Screening of crystals of three elements by maximum zone-centre phonon frequency without LO shift

Calculations with PBE+D3(BJ) in VASP 6.6.1 were made, one candidate at a time, to find which of 13 crystals of three elements had a maximum zone-centre phonon frequency without LO shift of 243.34 cm⁻¹ within 20.00 cm⁻¹. The candidates, with their mean atomic mass as already known:

| candidate | mean atomic mass (u) |
|---|---|
| KInSn (half-Heusler) | 90.9 |
| BaSiN2 (R3m) | 48.4 |
| ZrHf2S6 (R-3) | 71.2 |
| Cd2AsCl (R3m) | 83.8 |
| HfTeSe (P2/m) | 128.4 |
| ZnCd2Cl6 (C2/m) | 55.9 |
| ReSnS4 (P-6m2) | 72.2 |
| ZnSnTe2 (R3m) | 109.8 |
| MoSeS (P6_3mc) | 69.0 |
| HfPtSe4 (P2/m) | 114.9 |
| TiBrN (Pmmn) | 47.3 |
| Ga2SeS (P-6m2) | 62.6 |
| Al4As3P (Cm) | 45.5 |

Among crystals of three elements, earlier results had shown that the maximum zone-centre phonon frequency without LO shift was mostly lower where the mean atomic mass was higher. The candidates were picked with this in mind. The search began with BaSiN2, which gave 1025.81 cm⁻¹. The value was above the target. A higher mean atomic mass was needed, and HfTeSe, at 128.4 u, gave 204.27 cm⁻¹. By a straight line through the last two points, the target lay at a mean atomic mass of about 124.6 u. Among the remaining candidates HfPtSe4 was nearest (114.9 u) and gave 223.89 cm⁻¹. This one fell within the tolerance and was taken as the result of the search for 243.34 cm⁻¹.